# Finding the share of Cd replaced by Zn at which Ga2Cd3GeO8 (Cm) reaches a target formation energy

The aim of this numerical experiment is to find the share of Cd replaced by Zn at which the formation energy of Ga2Cd3GeO8 (Cm) reaches -1.4831 eV/atom, within 0.0200 eV/atom, using PBE calculations in Quantum ESPRESSO 7.5. Runs are available at 0, 33.3, 66.7 and 100 % and at no other setting.

The search opens with a run at 0 %, which gives -1.3446 eV/atom. The extreme setting used in the first run produced a value that was too high, which leaves only one side of the range open. The run with 33.3 % follows and gives -1.4199 eV/atom. Fitting a straight line to the last two results suggests a setting of about 61 %. The run at 66.7 %, which is closest to this estimate, gives -1.4503 eV/atom. Moving on in the same direction, as the last step did not go far enough, we calculate at 100 % and obtain -1.5323 eV/atom. Since 66.7 % and 100 % are adjacent settings whose results bracket the target of -1.4831 eV/atom, and neither result falls within the tolerance, the search closes without success. The best available choice is 66.7 %, at -1.4503 eV/atom, and the straight line joining the two results meets the target at about 80 %.

For reference, all runs are summarized below in the order in which they were made.

| share replaced (%) | formation energy (eV/atom) |
|---|---|
| 0 | -1.3446 |
| 33.3 | -1.4199 |
| 66.7 | -1.4503 |
| 100 | -1.5323 |